## Screening crystals that contain germanium for a given effective hole mass

Question: which of 12 crystals that contain germanium has an effective hole mass of 1.41 mₑ, within 0.04 mₑ? The effective hole mass is calculated with rSCAN in GPAW, one candidate at a time. Before these calculations, all structures had been relaxed with rev-vdW-DF2. From earlier calculations, the candidates have the following values of band gap.

\begin{tabular}{lrr}
\hline
candidate & structure & band gap (eV) \\
\hline
Ge3SnS4 & Pm & 1.1 \\
Ge2BiSbTe5 & P3m1 & 0.4 \\
Sc2Ge2Te5 & P-3m1 & 0.7 \\
GeO & Pnma & 1.6 \\
ScGe2SbSe5 & P3m1 & 0.7 \\
Ge4TeSeS2 & Pm & 0.7 \\
Ge3I4Br2 & P-3m1 & 1.4 \\
Ge3SnSe4 & Pm & 0.7 \\
Ge2PBr & Pmn2\_1 & 1.3 \\
Ge3Cl8 & P2\_1/c & 1.8 \\
Ge6Sn2Se5S3 & Pm & 0.9 \\
Ge4TeSe2S & Pm & 0.7 \\
\hline
\end{tabular}

For crystals that contain germanium, band gap and effective hole mass mostly rise together: a larger band gap, a larger effective hole mass. This guides which candidate comes next.

1. Starting with ScGe2SbSe5 gives an effective hole mass of 0.46 mₑ.
2. Too low. Next is a crystal with a larger band gap, GeO at 1.6 eV. Result: 0.51 mₑ.
3. This is too low. The next candidate is Ge3Cl8, whose band gap is larger, at 1.8 eV. It gives 1.41 mₑ.

That matches 1.41 mₑ. Search done after three runs.